## A target mean nearest-neighbour distance among crystals that contain lanthanum

The aim is to find, among 10 crystals that contain lanthanum, a crystal whose mean nearest-neighbour distance is 2.131 Å within 0.020 Å. We calculate one candidate after another, using PBEsol in VASP 6.6.1.

Each candidate comes with a known mean atomic mass, as listed below.

| candidate | mean atomic mass (u) |
|---|---|
| BaLaScO4 (I4mm) | 55.0 |
| La2AlBO6 (P4/mmm) | 41.2 |
| La3TiO6 (P-62m) | 56.1 |
| La4ZrSi2O12 (R-3) | 47.1 |
| LaMg2Te3F (P-6m2) | 84.2 |
| SrLaNi2S6 (Fm-3m) | 53.6 |
| LaTiAlPbO6 (P4/nmm) | 51.7 |
| La2Ti2TeO5 (P4/mmm) | 58.1 |
| LaCoPtSi2 (I-4m2) | 89.8 |
| La2AlFeO6 (Fm-3m) | 45.7 |

Among crystals that contain lanthanum, a higher mean atomic mass has mostly gone together with a larger mean nearest-neighbour distance in earlier results. This helps us decide which candidate to try.

Our first choice is La4ZrSi2O12. Its mean nearest-neighbour distance is 1.958 Å. To bring the result up, we choose La3TiO6, whose mean atomic mass is higher at 56.1 u. The calculation gives 2.118 Å. The value agrees with the target within the tolerance, and the search is complete after two runs.